### Searching crystals of three elements for a target refractive index

Here we go through 10 crystals of three elements, calculating the refractive index of one at a time with PBEsol in VASP 6.6.1, until one reaches 2.251 within 0.060.

Earlier calculations give the band gap for every candidate, as listed here.

| candidate | structure | band gap (eV) |
|---|---|---|
| Mg5CdSe6 | P3m1 | 1.737 |
| CsRb3Cl4 | Pm-3m | 4.670 |
| TiSiO4 | I-4 | 4.095 |
| GaIn3S4 | Pm | 1.072 |
| CaBrCl | P-42_1m | 4.702 |
| ZnSiO3 | R3c | 3.668 |
| CaClF | P4/nmm | 5.517 |
| LaH3O3 | P6_3 | 3.958 |
| ZrCoP | half-Heusler | 1.293 |
| ScB3N4 | P3m1 | 1.460 |

In earlier results for crystals of three elements, a larger band gap usually came with a lower refractive index. The search makes use of this.

For ZrCoP, the first candidate, the refractive index is 4.179.

Too high, so we pick a larger band gap. For CaBrCl, with 4.702 eV, we get 1.748.

A straight line through the last two points reaches the target at a band gap near 3.997 eV. The best match left is LaH3O3, with a band gap of 3.958 eV, which gives 1.880.

From the last two results, a linear estimate suggests a band gap of about 1.867 eV. We take Mg5CdSe6, the nearest remaining crystal at 1.737 eV, and get 2.260.

The search ends here, since this crystal is the one sought.